The question here is which of 12 films that contain fluorine has an electron affinity of 2.6 eV, within 0.1 eV. The electron affinity is calculated for one candidate at a time with LDA in Quantum ESPRESSO. The geometries entering the workflow had already been relaxed using PBE, not the method of the property calculations.

Each candidate's band gap has been calculated before, and the table below summarizes these results.

| candidate | crystal structure | film | band gap (eV) |
|---|---|---|---|
| CaF2(010) | – | 8 Å, F at the surface | 5.48 |
| PbF2(111) | fluorite | 6.9 Å | 4.42 |
| Mg2ClF3(100) | – | 9 Å, Cl at the surface | 2.98 |
| K3Ag2F5(001) | – | 14 Å, Ag at the surface | 1.49 |
| Ca2HF3(010) | – | 8 Å, H at the surface | 2.86 |
| Ca2ClF3(010) | – | 8 Å, Cl at the surface | 3.11 |
| MgF2(100) | – | 9 Å, F at the surface | 6.14 |
| KF(001) | – | 14 Å, K at the surface | 5.30 |
| Rb2K3F5(001) | – | 14 Å, Rb at the surface | 4.94 |
| Cs2IF(11-20) | R-3m | 9.6 Å | 3.25 |
| BaSrF4(11-20) | R-3m | 8.6 Å | 5.59 |
| Ca2BrF3(010) | – | 8 Å, Br at the surface | 2.08 |

For films that contain fluorine, a larger band gap has mostly been found together with a smaller electron affinity in earlier results. The search uses this to decide which candidate to calculate next.

The first candidate is Rb2K3F5(001), whose electron affinity comes out as 0.9 eV. The result falls short of the target, so the search moves to Mg2ClF3(100), whose band gap of 2.98 eV is smaller. It gives 4.4 eV. Following a straight line through the previous two results, the target should lie at a band gap near 3.99 eV. Of the crystals not yet calculated, PbF2(111) (4.42 eV) is closest, giving 2.6 eV. The result matches the target of 2.6 eV within the tolerance, so the search stops with this crystal.